## Control of the density of states near the Fermi level of TiS (NiAs type) by way of the strain along [0001] under uniaxial stress

At which strain along [0001] under uniaxial stress does the density of states near the Fermi level of TiS (NiAs type) reach 0.591 states/eV per atom, within 0.005 states/eV per atom? Calculations with PBE in VASP 6.6.1 are used to find out. The crystal structures were relaxed beforehand with PBEsol. No setting other than -1.6, -0.8, 0, +0.8 and +1.6 % is available for a run.

The search begins at 0 %, which gives 0.562 states/eV per atom. The value is below the target, but the direction of change is not yet known. At +1.6 %, a second run gives 0.512 states/eV per atom. A straight line through the last two runs reaches the target at about -0.93 %. The nearest available setting is -0.8 %, which gives 0.589 states/eV per atom. The target was 0.591 states/eV per atom. This result is within the tolerance, so no further run is needed.